## In-plane stress of Al5Co3 (Pm) as a function of biaxial strain in the (001) plane

Calculations in UPET with PET-OMat-S are used here. They should find the biaxial strain in the (001) plane at which Al5Co3 (Pm) reaches an in-plane stress of -6.2 GPa, within 0.6 GPa. Only a limited set of settings is available. It consists of -2, -1, +1 and +2 %.

The first run, at +2 %, gives 5.1 GPa. We know that more stretching needs more tensile stress. The current value is too high. This points to +1 % as the next setting. The result is 2.7 GPa. By a straight line through the last two points, the target lies at about -2.7 %. The run at -2 %, the nearest setting, gives -6.0 GPa. Close enough. The target of -6.2 GPa is reached, and the search ends after three runs.